At which strain along [110] under uniaxial stress does the mean nearest-neighbour distance of BaCaTi2O6 (P4mm) come to 2.0691 Å, within 0.0020 Å? We determine this with MACE-MPA-0 in MACE. Only the settings -1, 0, +1 and +2 % are open to calculation.

We start at 0 % and obtain 2.0475 Å. The current result is too low. It is known that stretching a crystal usually moves its atoms apart. The search accordingly steps to +1 %, where the value becomes 2.0596 Å. A straight line through the two latest results crosses the target near +1.8 %. We therefore calculate at +2 %, the nearest setting, and get 2.0696 Å. With this value inside the tolerance, no further run is needed.